Adjusting the strain along [100] under uniaxial stress to reach a wanted volume per atom in Ta2O5 (C2/c)

The task is to find the strain along [100] under uniaxial stress that brings the volume per atom of Ta2O5 (C2/c) to 12.03 Å³, within 0.01 Å³. Each run is a calculation with PBEsol in VASP 6.6.1. Runs are possible only at the settings 0, +0.75, +1.5 and +2.25 %.

At 0 %, the calculation gives 12.00 Å³.

Physics helps here: stretching a crystal usually gives it more volume. The current value is too low. So we move to +0.75 %. Its result is 12.03 Å³.

That is close enough to 12.03 Å³. No further run is needed.